For CsBa2 (P6_3/mmc), at which share of Ba replaced by Na does the density of states near the Fermi level come to 1.265 states/eV per atom within 0.040 states/eV per atom? This is settled by LDA calculations in VASP 6.6.1. The set-up allows 0, 37.5, 62.5, 87.5 and 100 % only, so any answer has to come from one of these.

The first run, at 87.5 %, gives 0.744 states/eV per atom. The result falls short of the target, but one run alone says nothing about the direction, so 100 % is tried next and gives 0.616 states/eV per atom.

The last two runs, joined by a straight line, point to roughly 37 %. Running at 37.5 %, the nearest available, gives 1.262 states/eV per atom. Inside the tolerance, so no further runs are needed. Three runs in all.